At which share of Sn replaced by Ge does the volume per atom of Sn4Se3S5 (Cm) reach 23.290 Å³, within 0.200 Å³? We answer this with PBEsol calculations in VASP 6.6.1. The choice of settings is limited to 0, 25, 50, 75 and 100 %.

The first run, at 75 %, gives 21.321 Å³. Since the value is too low and the direction is unknown, we try 50 %. This gives 22.343 Å³. A straight line through the last two runs reaches the target at about 27 %. The nearest available setting is 25 %, which gives 23.383 Å³. The target is reached at 25 %, with 23.383 Å³. This took three runs.